### Finding the biaxial strain in the (100) plane that gives AlCuSe2 (I-42d) a chosen band gap

At which biaxial strain in the (100) plane does the band gap of AlCuSe2 (I-42d) reach 1.540 eV, within 0.008 eV? Calculations with r2SCAN+D3(BJ) in GPAW answer this. These calculations use structures previously relaxed with r2SCAN. The choice is limited to -2, -1, 0, +1 and +2 %, since runs are possible only there.

The search starts at +1 %, which gives 1.460 eV. The value is too low. With one run the direction is unknown, so a second is made at 0 %, giving 1.501 eV. A straight line through the last two runs reaches the target at about −1.0 %. The nearest available setting, −1 %, gives 1.541 eV. The search therefore ends, since the result is within the tolerance.